Biaxial strain in the (001) plane and the volume per atom of Ba2NbFeO6 (Amm2): locating a target value

We want the volume per atom of Ba2NbFeO6 (Amm2) to be 13.797 Å³, within 0.010 Å³. The question is which biaxial strain in the (001) plane gives this. Calculations with CHGNet 0.3.0 in the chgnet package answer it. Calculations are available only at -1.5, -1, -0.5 and 0 %.

We start at 0 %. The result is 14.059 Å³. The value so far is too high. We know that stretching a crystal usually gives it more volume. So the next setting is -0.5 %, on the side this points to. It gives 13.971 Å³.

Fit a straight line to the last two points. The target falls at about -1.49 %. So the next run is at -1.5 %. It gives 13.800 Å³. This meets the target of 13.797 Å³ within the tolerance. The search took three runs.